We look for the share of F replaced by Cl that brings the density of SrF2 (fluorite) to 3.59 g/cm³, within 0.05 g/cm³, using vdW-DF-C09 calculations in SIESTA 5.4.2. We can compute the crystal only at 0, 25, 50, 87.5 and 100 %.

The first run, at 25 %, gives 3.77 g/cm³.

Too high. To find the direction, we add a run at 50 % and obtain 3.50 g/cm³. No setting meets the target. The neighbours 25 % and 50 % bracket 3.59 g/cm³, but both miss it by more than the tolerance allows. Of the two, 50 % comes closest with 3.50 g/cm³, and a straight line between them crosses the target near 42 %.